I want to find the share of Ge replaced by C at which Ge (diamond) has a Young's modulus of 656 GPa, within 30 GPa. For this I use SevenNet-0 in SevenNet. My calculations are limited to the following settings: 0, 50, 87.5 and 100 %.

The first run, at 87.5 %, gives 490 GPa. The value is too low. With only one run I cannot yet tell in which direction to move, so I make a second run at 100 %, which gives 667 GPa. That meets the target 656 GPa within the tolerance, and I stop.